# Selecting from crystals that contain tin by their band gaps

Among 15 crystals that contain tin, we look for one whose band gap comes to 2.8 eV, allowing 0.1 eV. The band gap is obtained with revTPSS in VASP 6.6.1, candidate by candidate. For the structures themselves, a prior relaxation with PBE was used. For every candidate the mean atomic mass is known in advance. The values are given below.

```
candidate   structure  mean atomic mass (u)
HfSnO4           Cmmm                 60.20
Si7Sn            Pmm2                 39.41
V2GeSn           P3m1                 73.31
Si2GeSnO8        Cmm2                 31.29
Sr2ZrSnO6        Pmna                 48.12
NiPdSn2         P-3m1                100.63
CuAg11Sn4        Pmm2                107.81
GeSnO4           Cmmm                 42.56
SrCaTiSnO6        I-4                 39.03
Ge5SnN8           I-4                 42.42
SiSn             Imm2                 73.40
Al2Ni7Sn2       P-6m2                 63.84
TiSnPb2O6        I4mm                 67.70
Ga2Cd3SnO8         Cm                 51.67
Mg4SiSn        P4/mmm                 40.67
```

Earlier results for crystals that contain tin show that those with a higher mean atomic mass mostly have a smaller band gap. This trend guides the choice of candidates.

1. A first calculation, for NiPdSn2, yields a band gap of 0.0 eV.
2. The result lies below the target. The next candidate therefore has a lower mean atomic mass, namely Sr2ZrSnO6 at 48.12 u, and gives 2.7 eV.

The crystal sought is therefore this one, found within the tolerance of the target after two runs.